I wanted to know at which pressure the density of SrZr2PbO6 (P4/mmm) reaches 6.88 g/cm³, within 0.02 g/cm³. I answered this with calculations using PBE in Quantum ESPRESSO. My runs can be set up at 0, 3, 6, 9 and 12 GPa and nowhere else.

The first run, at 0 GPa, gives 6.52 g/cm³. The current value is too low. From physics, pressure raises the density. The next setting is therefore 6 GPa, and there the value is 6.76 g/cm³. Drawing a straight line through the last two points puts the target at about 9.0 GPa. At 9 GPa, the closest available setting, the result is 6.87 g/cm³. That result lies close enough to the target of 6.88 g/cm³, and the search stops after three runs.